Finding the biaxial strain in the (10-10) plane that gives Zn2GeSnO6 (R3) a wanted volume per atom

Question: what biaxial strain in the (10-10) plane gives Zn2GeSnO6 (R3) a volume per atom of 10.41 Å³, within 0.01 Å³? Runs at several settings with rigid-ion Morse in LAMMPS 22 Jul 2025 answer it. Only the following settings can be run: -0.75, 0, +0.75 and +1.5 %.

Starting at 0 %, the value comes out as 10.21 Å³. The value so far is too low. Since stretching a crystal usually gives it more volume, the next setting should lie on the side that corrects this, so the next run uses +1.5 %. It gives 10.41 Å³. That is close enough to the target 10.41 Å³, and the search ends after two runs.